Among 11 crystals that contain aluminium, we want one with a minimum direct gap of 2.9 eV, accepting a deviation of up to 0.1 eV. The candidates are run one by one with MS2 in VASP. We did not relax the structures with the same method. They had been relaxed with PBEsol before these calculations.

The following table lists the mean atomic mass of each candidate, known before the search.

| candidate | mean atomic mass (u) |
|---|---|
| AlIn3SbAs3 (R3m) | 89.7 |
| MgZnAl4O8 (F-43m) | 23.3 |
| AlHSe2 (Pnma) | 46.5 |
| Ba2TaAlO6 (P4/mmm) | 57.9 |
| AlGaInP3 (Imm2) | 50.7 |
| Al6SbAs3P2 (Cm) | 47.5 |
| Al7GaSb4As4 (Cm) | 65.3 |
| Al2InSb2As (P3m1) | 81.2 |
| Al3InB2N6 (P1) | 25.1 |
| GaAlN2 (P-4m2) | 31.2 |
| Sc2AlBN4 (Pm) | 23.0 |

Within crystals that contain aluminium, earlier results link a higher mean atomic mass to a smaller minimum direct gap in most cases. This relation shapes the choice of candidates.

1. A first run for Al2InSb2As yields 0.7 eV.
2. Too low. We therefore moved to a lower mean atomic mass and took AlHSe2, with 46.5 u. It yields 2.9 eV.

This crystal is the one we were looking for, so the search stops here.